Picking a crystal by its density from crystals of space group P4mm that contain chlorine

Which of 12 crystals of space group P4mm that contain chlorine has a density of 4.06 g/cm³, within 0.09 g/cm³? We calculate the density for one candidate at a time, with PBE in Quantum ESPRESSO.

The mean atomic mass of every candidate is already known:

```
candidate     mean atomic mass (u)
CsTlICl                      124.9
Cs2BrCl                       95.3
Tl2BrCl                      131.0
Sr2H2BrCl                     48.8
Rb2BrCl                       71.6
CsTlBrCl                     113.2
K2BrCl                        48.4
In2Ag2IBr2Cl                  95.9
K2In2IBr2Cl                   78.7
In2Tl2IBr2Cl                 120.1
NaBiCl2F2                     56.8
Y2BrClO2                      54.2
```

Among crystals of space group P4mm that contain chlorine, a higher mean atomic mass mostly goes with a higher density, according to earlier results. This helps us choose. The first candidate is In2Tl2IBr2Cl, with a density of 5.68 g/cm³. Too high. We pick a crystal with a lower mean atomic mass, K2In2IBr2Cl (78.7 u), and get 3.66 g/cm³. Fitting a straight line to the last two points suggests a mean atomic mass of about 86.9 u. The candidate closest to that is Cs2BrCl (95.3 u): 4.00 g/cm³. This crystal meets the target within the tolerance, and the search ends after three runs.